Picking out one of the crystals of space group Fm-3m with a given Fermi velocity

Among 10 crystals of space group Fm-3m, which one has a Fermi velocity of 2.176 ×10⁵ m/s, within 0.300 ×10⁵ m/s? We calculate the Fermi velocity one candidate at a time with PBEsol in GPAW 26.7.0.

From earlier calculations we already know the volume per atom of each candidate, which is listed here:

<table>
<tr><th>candidate</th><th>volume per atom (Å³)</th></tr>
<tr><td>GaNi3</td><td>11.075</td></tr>
<tr><td>V3Si</td><td>12.687</td></tr>
<tr><td>AlAg3</td><td>16.290</td></tr>
<tr><td>Fe3Pb</td><td>13.805</td></tr>
<tr><td>AlCo3</td><td>11.053</td></tr>
<tr><td>Li3In</td><td>17.870</td></tr>
<tr><td>Fe3Ge</td><td>11.309</td></tr>
<tr><td>Li3Zn</td><td>16.100</td></tr>
<tr><td>Cu3Pt</td><td>12.465</td></tr>
<tr><td>Fe3Sn</td><td>13.022</td></tr>
</table>

Among earlier results for crystals of space group Fm-3m, those with a larger volume per atom mostly have a higher Fermi velocity, so that is what guides the choice here.

The first candidate is Li3In, with a Fermi velocity of 8.527 ×10⁵ m/s. The result is too high, so a crystal with a smaller volume per atom comes next: Fe3Pb, with a volume per atom of 13.805 Å³. It gives 3.313 ×10⁵ m/s. Following a straight line through the last two results lands at a volume per atom near 12.919 Å³. Fe3Sn, at 13.022 Å³, is the nearest remaining match, and it gives 3.351 ×10⁵ m/s. The rule of thumb let us down with Fe3Sn, whose result moved away from the target. The volume per atom is only part of the picture, and we continue. We're above the target, so we pick Cu3Pt, whose volume per atom of 12.465 Å³ is smaller. That gives 7.897 ×10⁵ m/s. The result for Cu3Pt moved away from the target, against the rule of thumb, so the volume per atom isn't the whole story. Still, the search goes on. We're above the target, so we pick AlCo3, whose volume per atom of 11.053 Å³ is smaller. That gives 2.191 ×10⁵ m/s. So the search stops here, since this crystal is the one we were after, found after five runs.